Target surface energy of ScAlN2 (P3m1) reached through the thickness of a film with (11-20) faces

Calculations with r2SCAN in VASP are used to find the thickness of a film with (11-20) faces at which ScAlN2 (P3m1) has a surface energy of 1.55 J/m², to within 0.01 J/m². Calculations are available for 5, 6.7, 8.3 and 10 Å only.

The search is started at 6.7 Å, which gives 1.58 J/m². As the result is too high and its dependence on the setting is not yet known, 10 Å is tried as a second point. It yields 1.51 J/m².

Between 6.7 Å and 10 Å the target must be crossed, so 8.3 Å is calculated next and gives 1.55 J/m². The target of 1.55 J/m² is met within the tolerance, and the search is stopped.